This section finds the biaxial strain in the (100) plane that gives MnFeNi2 (Pmmm) a density of 7.837 g/cm³, within 0.020 g/cm³. All runs used PBE as implemented in VASP 6.6.1. Only -2, -1, 0, +1 and +2 % are available as settings for the runs.

Starting at +2 %, we obtain 7.796 g/cm³. The current result is too low. Because stretching a crystal usually lowers its density, the search moved to +1 %, which gave 7.899 g/cm³. The search ended without a setting that meets the tolerance. The results for the neighbouring settings +1 % and +2 % bracket the target of 7.837 g/cm³, yet both miss it. +2 % comes closest, at 7.796 g/cm³. A linear fit between the two points crosses the target at about +1.6 %.